Which of the crystals that contain bromine has the band gap we want?

I look among 16 crystals that contain bromine for one with a band gap of 0.520 eV, within 0.100 eV. Each candidate is calculated separately with revTPSS in VASP.

From earlier calculations I already know the mean nearest-neighbour distance of every candidate:

| candidate | mean nearest-neighbour distance (Å) |
|---|---|
| CuBr (zinc blende) | 2.46 |
| Rb3SbBr6 (Fm-3m) | 3.14 |
| Cs2Ga2Br3Cl3 (Fmm2) | 2.78 |
| CsPbBr3 (cubic perovskite) | 3.22 |
| CaBr2 (fluorite) | 3.10 |
| Zn2PBr (P-6m2) | 2.48 |
| CsAuBr3 (I4/mmm) | 2.77 |
| Tl3SbBr6 (Fm-3m) | 3.09 |
| Rb2Li2Br2O (I4/mmm) | 2.60 |
| Cs2AgAsBr6 (Fm-3m) | 2.93 |
| K3SbBr6 (Fm-3m) | 3.10 |
| RbPbI2Br (Pmmm) | 3.30 |
| CsCaBr3 (cubic perovskite) | 3.10 |
| Cs2In2Br3Cl3 (Fmm2) | 2.92 |
| Cs2Rb2Br2O (I4/mmm) | 2.98 |
| Cs2AgBiBr6 (Fm-3m) | 3.06 |

I choose the candidates using a trend from earlier results: among crystals that contain bromine, the band gap is mostly larger where the mean nearest-neighbour distance is larger. Starting with Cs2Ga2Br3Cl3, I find 1.260 eV. Too high. The next candidate should have a smaller mean nearest-neighbour distance, so I pick Rb2Li2Br2O (2.60 Å), which gives 2.224 eV. With Rb2Li2Br2O I am further from the target than before, against the rule of thumb. Mean nearest-neighbour distance is not all that matters here, and I keep searching. Since the value is too high, I move to CuBr, whose mean nearest-neighbour distance is smaller at 2.46 Å. The result is 0.559 eV. This is the crystal I was looking for, so the search ends after three runs.